### Finding the right biaxial strain in the (0001) plane for the in-plane stress of AlGe2SbTe5 (P3m1)

We looked for the biaxial strain in the (0001) plane that brings the in-plane stress of AlGe2SbTe5 (P3m1) to 0.749 GPa, with a tolerance of 0.200 GPa, using rev-vdW-DF2 in Quantum ESPRESSO. The calculations could be done at -2, -1, +1 and +2 % only.

The first run, at -2 %, gives -1.831 GPa. So far the value is too low. We know that more stretching needs more tensile stress, so the next step was +1 %, which gave 0.730 GPa. This is close enough to 0.749 GPa, and we are done after two runs.